# Finding the pressure that gives NbMoSnSe6 (P3m1) the lattice parameter c we want

We want the pressure at which the lattice parameter c of NbMoSnSe6 (P3m1) reaches 17.288 Å, within 0.050 Å, and we find it with vdW-DF-cx calculations in SIESTA 5.4.2. Here the calculations cover 0, 2, 4 and 8 GPa and no other settings.

We start at 2 GPa and get 17.916 Å.

Right now we are too high. Here the physics helps: pressure usually shortens the lattice parameters. That points us to 8 GPa, which gives 17.267 Å.

Close enough: the result sits within the tolerance, so the search ends here.

Reading between the runs, we'd reach exactly 17.288 Å at about 7.81 GPa.